This search looks for the share of S replaced by N that gives Cu3SbS4 (I-42m) a density of states near the Fermi level of 0.40 states/eV per atom, within 0.01 states/eV per atom. All runs use GAM in VASP 6.6.1. We relaxed the structures with r2SCAN first and then ran the calculations on them. Runs can only be done at the following settings: 0, 6.25, 12.5 and 25 %.

We start at 6.25 % and get 0.36 states/eV per atom. The value is too low, but one run does not show the direction. We try 25 % next and get 0.53 states/eV per atom. The last two runs, joined by a straight line, point to about 10.7 %. So we take 12.5 %, the closest available setting, which gives 0.43 states/eV per atom. Between the neighbouring settings 6.25 % and 12.5 %, the result passes 0.40 states/eV per atom, but neither run is close enough to count. The best we have is 12.5 %, with 0.43 states/eV per atom. If the result changed linearly between the two, the target would be reached at about 9.8 %.